## Tuning the minimum direct gap of KTaO3 (cubic perovskite) by biaxial strain in the (111) plane

For KTaO3 (cubic perovskite) I look for the biaxial strain in the (111) plane that brings the minimum direct gap to 4.209 eV within 0.020 eV. The runs are G0W0@LDA calculations done in ABINIT. Before these calculations I relaxed the crystal structures with a different method, PBEsol. Only the settings 0, +0.8, +1.6 and +2.4 % are open to calculation.

The run at 0 % comes first and gives 4.313 eV.

I began at an extreme setting, and the value came out too high. That leaves the settings on a single side, and of these I take +1.6 % next. The result is 4.107 eV.

On a straight line through the last two runs the target lies at about +0.81 %, so I go to +0.8 %, the nearest setting on offer. It gives 4.217 eV.

The result falls inside the tolerance, and I stop the search at this point.